## Searching crystals that contain tin for a target band gap

We search 14 crystals that contain tin for one with a band gap of 3.76 eV, within 0.10 eV. Each candidate is calculated in turn with HSE06 in the unnamed code. The crystal structures were relaxed beforehand with PBE.

We already know the mean atomic mass of all candidates. It is listed here.

```
candidate   structure  mean atomic mass (u)
SiGeSn4C4         I-4                    62
SiGeSn2         P-4m2                    85
SnPb6Se7       I4/mmm                   137
SiGeSnO6           P1                    35
MgCd2SnO4        P4mm                    54
ZrSnS4           Imma                    56
Cu2ZnSnS4         I-4                    55
TiSnPb2O6        Pmm2                    68
GeSn2N4           R3m                    52
CdSn4Te4Se       I4mm                   118
HfGeSn4N8          Pm                    60
SnO2           C222_1                    50
SnO2           rutile                    50
Sn3As4         P6_3/m                    94
```

In earlier results for crystals that contain tin, a higher mean atomic mass usually came with a smaller band gap. The search makes use of this.

We start with MgCd2SnO4, which gives 0.98 eV. That falls short. A crystal with a lower mean atomic mass is next, namely SiGeSnO6 at 35 u, giving 4.65 eV. This is too high, so we go to a crystal with a higher mean atomic mass: GeSn2N4, whose mean atomic mass is 52 u. It gives 1.14 eV. This is too low, so we go to a crystal with a lower mean atomic mass: SnO2 (C222_1), whose mean atomic mass is 50 u. It gives 3.73 eV. So this is the crystal that matches the target of 3.76 eV, and the search ends.